Matching a prescribed substitution energy within selenium-doped crystals that contain sulfur

Among 11 selenium-doped crystals that contain sulfur, one with a substitution energy of 3.9 eV within 0.2 eV is sought. Candidates are calculated one after another using HSE06 in the unnamed plane-wave code. Earlier calculations give the change in volume per atom of each candidate, as listed in the following table.

\begin{tabular}{lrrr}
\hline
candidate & crystal structure & defect & change in volume (\%) \\
\hline
ZnS & R3m & Se-doped, cell of 30 atoms & 2.28 \\
Cu2GeS3 & Imm2 & Se-doped, cell of 30 atoms & 1.09 \\
Ga2S3 & P6\_1 & Se-doped, cell of 30 atoms & 0.72 \\
CuCSN & R3m & Se-doped, cell of 32 atoms & 1.70 \\
In2S3 & R-3c & Se-doped, cell of 40 atoms & 0.78 \\
BeCd3S4 & P-43m & Se-doped, cell of 32 atoms & 0.88 \\
Ag2HgGeTe3S & Cm & Se-doped, cell of 32 atoms & 0.49 \\
Zr2S & CdI2 type & Se-doped, cell of 27 atoms & 0.96 \\
Cu2ZnSnS4 & I-42m & Se-doped, cell of 32 atoms & 2.22 \\
MgCd5S6 & P3m1 & Se-doped, cell of 36 atoms & 0.72 \\
Ag3AsS4 & Pmn2\_1 & Se-doped, cell of 32 atoms & 0.81 \\
\hline
\end{tabular}

Among selenium-doped crystals that contain sulfur, a larger change in volume per atom has in earlier results mostly gone together with a higher substitution energy, and the selection follows this relation.

1. For the first candidate, Se-doped CuCSN, the calculation gives 0.4 eV.
2. Since the result is too low, Se-doped ZnS is chosen next for its larger change in volume per atom (2.28 %). Its calculation yields 4.1 eV.

This crystal is therefore the one sought, and the search ends.